We look for a work function of 3.437 eV, within 0.050 eV, among 11 films with (110) faces that contain platinum. The candidates are calculated one after the other with r2SCAN, run in VASP 6.6.1.

The mean nearest-neighbour distance of each candidate has been calculated before. These results are collected below.

<table>
<tr><th>candidate</th><th>crystal structure</th><th>film</th><th>mean nearest-neighbour distance (Å)</th></tr>
<tr><td>PtRu(110)</td><td>P4/mmm</td><td>5.7 Å</td><td>2.6609</td></tr>
<tr><td>Al3NiPtRh(110)</td><td>P4mm</td><td>8.3 Å</td><td>2.4940</td></tr>
<tr><td>Al3NiCuPt(110)</td><td>P4mm</td><td>6.3 Å</td><td>2.5104</td></tr>
<tr><td>PtSn4(110)</td><td>Ccce</td><td>8.4 Å</td><td>2.7001</td></tr>
<tr><td>Cu2AgPt(110)</td><td>Pmm2</td><td>8.8 Å</td><td>2.5880</td></tr>
<tr><td>YPtBi(110)</td><td>half-Heusler</td><td>7.2 Å</td><td>2.8263</td></tr>
<tr><td>LiLu2Pt(110)</td><td>Heusler</td><td>7.2 Å</td><td>2.9009</td></tr>
<tr><td>Nb2PtRu(110)</td><td>P4/mmm</td><td>6.0 Å</td><td>2.6704</td></tr>
<tr><td>Al2Pt(110)</td><td>antifluorite</td><td>10.4 Å</td><td>2.5079</td></tr>
<tr><td>YPtSb(110)</td><td>half-Heusler</td><td>13.8 Å</td><td>2.7837</td></tr>
<tr><td>Cs2PdPt2Se4(110)</td><td>Fmmm</td><td>11.4 Å</td><td>2.6959</td></tr>
</table>

In earlier results for films with (110) faces that contain platinum, crystals with a larger mean nearest-neighbour distance mostly show a smaller work function. The choice of candidate follows this trend. The search opens with Cu2AgPt(110), whose work function turns out to be 4.867 eV. We are above the target, so the next crystal should have a larger mean nearest-neighbour distance. YPtBi(110) fits, with 2.8263 Å, and gives 3.712 eV. From the last two points, a straight line gives a mean nearest-neighbour distance of about 2.8830 Å for the target. We pick LiLu2Pt(110), whose mean nearest-neighbour distance of 2.9009 Å is nearest, and obtain 3.463 eV. This is within the tolerance of the target, so this crystal is the one we were looking for.